**Selection among crystals of space group Fd-3m that contain oxygen of a crystal with a prescribed effective hole mass**

The following question is considered: which of 10 crystals of space group Fd-3m that contain oxygen has an effective hole mass of 1.195 mₑ, within 0.060 mₑ? The effective hole mass is obtained with PBEsol in the unnamed code, one candidate after another.

The band gap of each candidate is known from earlier calculations and is listed in the table below.

| candidate | band gap (eV) |
|---|---|
| Y2Mn2O7 | 1.17 |
| La2Ti2O7 | 2.90 |
| La2Mn2O7 | 0.79 |
| La2Sn2O7 | 2.85 |
| Gd2Ti2O7 | 2.75 |
| Ti2Sb2O7 | 1.93 |
| Hf2Sb2O7 | 2.16 |
| Sn2As2O7 | 2.30 |
| Sn2Sb2O7 | 1.99 |
| Lu2Zr2O7 | 2.20 |

The selection makes use of the observation, from earlier results for crystals of space group Fd-3m that contain oxygen, that a larger band gap is mostly accompanied by a smaller effective hole mass. The search begins with Ti2Sb2O7, and its effective hole mass is found to be 1.504 mₑ. A crystal with a larger band gap is needed because the last value is too high. The choice falls on Lu2Zr2O7 (band gap 2.20 eV), which gives 1.221 mₑ. This crystal meets the target of 1.195 mₑ within the tolerance and is thus the one that was sought. The search required two runs.